**Which of the crystals of space group P6_222 reaches the target effective electron mass**

The study searches 9 crystals of space group P6_222 for one with an effective electron mass of 0.60 mₑ, within 0.02 mₑ. We compute the effective electron mass for one candidate after another, using PBEsol in Quantum ESPRESSO 7.5. From earlier calculations, the minimum direct gap of each candidate is known:

```json
[
  {"candidate": "GeO2", "minimum direct gap (eV)": 3.3},
  {"candidate": "SiO2", "minimum direct gap (eV)": 5.8},
  {"candidate": "TiO2", "minimum direct gap (eV)": 3.5},
  {"candidate": "MgF2", "minimum direct gap (eV)": 6.6},
  {"candidate": "BeF2", "minimum direct gap (eV)": 8.2},
  {"candidate": "CdF2", "minimum direct gap (eV)": 3.7},
  {"candidate": "ZnF2", "minimum direct gap (eV)": 4.2},
  {"candidate": "SiS2", "minimum direct gap (eV)": 2.0},
  {"candidate": "SiSe2", "minimum direct gap (eV)": 0.9}
]
```

Earlier work on crystals of space group P6_222 shows the effective electron mass mostly rising together with the minimum direct gap, so candidates with a larger minimum direct gap are expected to have a larger effective electron mass. The search starts with SiS2 and yields 0.31 mₑ. Too low. The next candidate, ZnF2, has a larger minimum direct gap (4.2 eV) and yields 0.60 mₑ. This crystal meets 0.60 mₑ, and the search concludes.